Task: set the biaxial strain in the (0001) plane so that the minimum direct gap of Mg6Cd2Se3S5 (P3m1) is 1.366 eV, within 0.006 eV. Method: PBE+D3(BJ). Program: GPAW 26.7.0. The crystal structures were relaxed beforehand with PBEsol, a different method. Only the settings -1.5, 0, +1.5 and +3 % can be computed.

The search starts at +3 %. The result is 1.482 eV. The first run used a setting at one end of the range. Its value was too high. Only settings on one side remain. The next run uses +1.5 %. It gives 1.463 eV.

The last step went the right way, but not far enough. The next run is at 0 %. It gives 1.429 eV. Drawing a straight line through the last two results points to about -2.8 %. The next run is at -1.5 %, the nearest possible. It gives 1.362 eV. The target 1.366 eV is met within the tolerance. The search ends here.